Using rVV10 in Quantum ESPRESSO 7.5, we look for the strain along [1-100] under uniaxial stress at which the mean nearest-neighbour distance of BN (P6_3/mmc) comes to 1.449 Å, with a tolerance of 0.002 Å. For this question, the available settings are -2.4, -1.6, -0.8 and 0 %, and we cannot compute any values in between.

We start at 0 % and obtain 1.454 Å.

So far the result is too high. We know that stretching a crystal usually moves its atoms apart. This points to -0.8 %, which yields 1.446 Å.

The search ends here without a setting that works. Between -0.8 % and 0 % the result crosses 1.449 Å, but both values fall outside the tolerance. Of the two, -0.8 % comes closest with 1.446 Å. A straight line between them hits the target at roughly -0.50 %.